# Finding the biaxial strain in the (110) plane that gives Ta5Si3 (I4/mcm) a chosen mean nearest-neighbour distance

Using PBEsol in GPAW 26.7.0, we look for the biaxial strain in the (110) plane that brings the mean nearest-neighbour distance of Ta5Si3 (I4/mcm) to 2.5420 Å, within 0.0009 Å. We treat the settings as a discrete list: -1, -0.5, 0, +0.5 and +1 %. A run at any value outside this list is not possible.

Our first setting is 0 %. It gives 2.5540 Å.

The last value is too high, and stretching a crystal usually moves its atoms apart. So we step to -1 %, where the calculation returns 2.5420 Å. This is within the tolerance, so the search stops here.